This section searches 9 crystals of space group C2/m for a minimum direct gap of 1.44 eV, with a tolerance of 0.20 eV. The minimum direct gap of each candidate is computed in turn with GPAW at the HSE06@PBE level. The geometries were taken from earlier relaxations with r2SCAN. The table lists the mean atomic mass of the candidates, which is already available.

```
candidate  mean atomic mass (u)
Mg2Bi2O7                     53
Mg2As2O7                     28
Mg3ZnS4                      33
Mg2P2O7                      20
Y2Hf2O7                      59
SiGe3O8                      31
Mg2Sb2O7                     37
TaNbO5                       51
SiGe4                        64
```

Earlier results for crystals of space group C2/m show that those with a higher mean atomic mass mostly have a smaller minimum direct gap. This was used to guide the choice.

1. Starting with Y2Hf2O7, the calculated minimum direct gap is 6.10 eV.
2. Because the result is too high, SiGe4 is calculated next, as its mean atomic mass of 64 u is higher. It gives 1.31 eV.

The result matches the target of 1.44 eV, so this is the crystal sought. The search took two runs.